### Finding the share of S replaced by Se that gives ZrPbS3 (R3m) a chosen mean nearest-neighbour distance

We want the mean nearest-neighbour distance of ZrPbS3 (R3m) to come to 2.7058 Å, give or take 0.0060 Å, by changing the share of S replaced by Se. Each run is a calculation with rev-vdW-DF2 in VASP 6.6.1. Only the following settings are available for runs: 0, 33.3, 66.7, 83.3 and 100 %.

The first run, at 66.7 %, gives 2.6875 Å. This is too low, and one run cannot tell us which way to go. A second run at 0 % gives 2.6132 Å. A straight line through the last two runs reaches the target at about 83 %. The nearest available setting is 83.3 %, which gives 2.7017 Å. The value falls within the tolerance, so no further runs are needed. In all, the search took three runs.